At which strain along [0001] under uniaxial stress does the electronic permittivity of ScInN2 (R-3m) reach 9.39, within 0.01? Calculations with PBEsol in VASP 6.6.1 are used to find out. Before these calculations, the crystal structures were relaxed with PBE. Runs can be done only at -0.75, 0, +0.75 and +1.5 %, and at no other settings.

The search opens with a run at 0 %. The result is 9.35. The result falls short of the target. To see which way to go, a second run at +1.5 % follows, giving 9.43. Using a straight line through the two latest runs, the estimate is about +0.75 %. The nearest setting available is +0.75 %. Result: 9.39. That is within tolerance of the target, so the search stops here after three runs.